Crystals that contain titanium: selection of a candidate by formation energy

This search examines 8 crystals that contain titanium for a formation energy of -1.5547 eV/atom, with a tolerance of 0.0400 eV/atom. Each candidate is calculated individually with PET-OMat-S, using UPET. Values of the mean nearest-neighbour distance from earlier calculations are listed below for all candidates.

```
candidate,structure,mean nearest-neighbour distance (Å)
TiNb3N4,R-3m,2.19
Ti4Pd3PtGe4,P-43m,2.58
TiNbAl2Co4,P4/mmm,2.55
ZrTi2VN4,P2/m,2.14
TiWCS,P-6m2,2.25
TiMnSb,P6_3/mmc,2.69
Zr3Hf2TiC2N4,Amm2,2.25
Ti2AlN,P6_3/mmc,2.27
```

In earlier results for crystals that contain titanium, the crystals with a larger mean nearest-neighbour distance mostly also have a higher formation energy. The search makes use of this.

The first candidate is TiNb3N4, with a calculated formation energy of -1.1272 eV/atom.

Since the result is too high, the search moves to a smaller mean nearest-neighbour distance. The candidate ZrTi2VN4, whose mean nearest-neighbour distance is 2.14 Å, gives -1.5479 eV/atom.

The search among the crystals is therefore complete, with this crystal meeting the target of -1.5547 eV/atom.